Share of Ga replaced by Sn as a means of setting the distance to the site's neighbours of Ga2AsP (Cm)

The aim is to identify the share of Ga replaced by Sn for which Ga2AsP (Cm) exhibits a distance to the site's neighbours of 2.55 Å within 0.01 Å. The calculations employ PBEsol as implemented in VASP. In the present work, only the settings 0, 5.56, 8.33 and 16.67 % were accessible to calculation.

A first calculation is made at 0 %, giving 2.39 Å.
A result that is too low at the outermost setting leaves only one direction open. The subsequent run therefore used 8.33 %, for which the value was 2.58 Å.
The target lies between the results at 0 % and 8.33 %, so the next run is made at 5.56 %, between them. It gives 2.56 Å.
With this result inside the tolerance, the search is complete after three runs in total.

For reference, the complete sequence of runs is given in the following table.

```
share replaced (%),mean distance to neighbours (Å)
0,2.39
8.33,2.58
5.56,2.56
```